For Ta (bcc), the aim is a lattice parameter a of 3.224 Å within 0.007 Å, reached by varying the share of Ta replaced by W. The runs use rSCAN in GPAW. Runs can be carried out at 0, 25, 50, 75 and 100 %, and at no other setting.

Starting at 100 %, the calculation returns 3.169 Å.
The value from the first run, made at the end of the available range, is too low. The search accordingly moves to the settings that remain on one side, beginning with 50 %, which gives 3.227 Å.
This satisfies the tolerance, which concludes the search.
Interpolation between the runs places a value of exactly 3.224 Å at about 52.6 %.